The volume per atom of Si2CO6 (C2) as a function of biaxial strain in the (001) plane

This brief looks for the biaxial strain in the (001) plane at which Si2CO6 (C2) has a volume per atom of 9.975 Å³, to within 0.010 Å³. The calculations use LDA and are run with VASP. For reference, the available settings are -1.5, -1, -0.5 and 0 %, and no others.

Starting at 0 %, the calculation gives 10.052 Å³.

It is known that stretching a crystal usually gives it more volume. With the current value too high, the next setting to try is -0.5 %, which yields 9.981 Å³. The value is now close enough to 9.975 Å³, and the search ends after two runs.